At which biaxial strain in the (111) plane does the maximum zone-centre phonon frequency without LO shift of ZnSe (zinc blende) reach 206.65 cm⁻¹, within 0.80 cm⁻¹? Calculations with PET-OMat-S+D3(BJ) in UPET 0.3.1 answer this. Only -2, -1, 0, +1 and +2 % are possible as settings for the runs.

The first run, at -1 %, gives 214.49 cm⁻¹. That is too high. One run does not show which way to go, so a second run is made at 0 %. It gives 209.22 cm⁻¹.

The value moved toward the target without reaching it. The next run is further along, at +2 %, and gives 203.78 cm⁻¹. A straight line through the last two points crosses the target at about +0.9 %. Of the available settings, +1 % is nearest. It gives 206.57 cm⁻¹. This result is close enough to the target, so no further run is needed.